Problem: at which thickness of a film with (11-20) faces does the electron affinity of TeO3 (R-3c) reach 8.39 eV, within 0.03 eV? We answer this with calculations using PBE in VASP. Runs are possible only at the settings 5.1, 7.6, 10.1 and 12.6 Å.

Step 1: run at 7.6 Å. The value is 8.16 eV. The value falls short of the target. We do not yet know the direction of change, so a second run is made at 10.1 Å. The result is 8.33 eV. We are closer, but still short of the target. We push on to 12.6 Å and get 8.41 eV. This is within the tolerance. The search ends here.